We seek the share of Sb replaced by Bi at which InSb (zinc blende) attains a volume per atom of 36.26 Å³, within 0.20 Å³, using PBEsol calculations in the unnamed code. Calculations are, however, available only at 0, 25, 50, 75 and 100 %, so the answer must be drawn from these settings alone.

We begin at 0 %, which gives 34.63 Å³. 25 % is taken next, because the first run, made at the outermost setting, returned a value that was too low and so left only one direction open. The value at 25 % is 35.43 Å³. Drawing a straight line through the two most recent results, one expects the target at roughly 51 %. At 50 %, the nearest available setting, the value is 36.24 Å³. The result lies within the tolerance, so no further runs are needed.